### Finding the biaxial strain in the (001) plane that gives Zn2CdO3 (Imm2) a target strain normal to the plane

I look for the biaxial strain in the (001) plane at which the strain normal to the plane of Zn2CdO3 (Imm2) comes to 2.350 %, within 0.200 %, using r2SCAN in the unnamed code. The available settings are -1.5, -0.75, +0.75 and +1.5 %, and I have no runs between them.

Starting at -0.75 %, I get 1.202 %. The value so far is too low. Since a crystal that is stretched in a plane usually gets thinner across it, I moved to -1.5 %, which gave 2.373 %. The target is met at -1.5 %, with 2.373 %, after two runs. Interpolating between the runs, I estimate that exactly 2.350 % lies at about -1.485 %.